Determination of the share of N replaced by C at which Hf3Nb5N8 (Amm2) attains a specified density

The task is to find the share of N replaced by C at which Hf3Nb5N8 (Amm2) has a density of 9.75 g/cm³, to within 0.03 g/cm³. The answer is sought through r2SCAN calculations in VASP. The available runs are limited to the settings 0, 25, 62.5, 87.5 and 100 %.

The initial run is made at 0 % and gives 10.41 g/cm³. At the extreme setting used first, the value was too high. This leaves only the settings on one side to be tried. The run at 25 % gives 10.23 g/cm³. Drawing a straight line through the two latest results gives roughly 92 %. The run is made at 87.5 %, the nearest available, and returns 9.84 g/cm³. The last step went the right way but not far enough, so the next run is at 100 %, further on. It gives 9.76 g/cm³. That result lies within the tolerance, and the search is complete.